At which share of Nb replaced by W does the volume per atom of Nb (bcc) reach 17.915 Å³, within 0.100 Å³? This question is answered by calculations with MACE-MPA-0 in MACE. Calculations can be carried out only at the following settings: 0, 12.5, 62.5, 75 and 100 %.

The first run, at 75 %, gives 16.513 Å³. The result falls short of the target. With only one run, the direction is not yet known, so 100 % is tried next, giving 15.999 Å³. From the last two runs, a linear estimate gives about 7 %. The next run is made at 12.5 %, the setting closest to it, with the result 17.909 Å³. With this value the target of 17.915 Å³ is met within the tolerance, and the search is finished.